### Finding the share of P replaced by As at which Fe2P (P-62m) reaches a target maximum atomic spin moment

Target: a maximum atomic spin moment of 2.69 μB (tolerance 0.02 μB) for Fe2P (P-62m), to be reached by adjusting the share of P replaced by As. Method r2SCAN, code VASP. All calculations start from structures previously relaxed with PBE. Only the settings 0, 33.3, 66.7 and 100 % are available for runs.

Run 1, at 100 %: 2.81 μB. Too high at the extreme setting, so the next run moves inward. At 66.7 % the result is 2.69 μB. This is within the tolerance, and the search ends after two runs.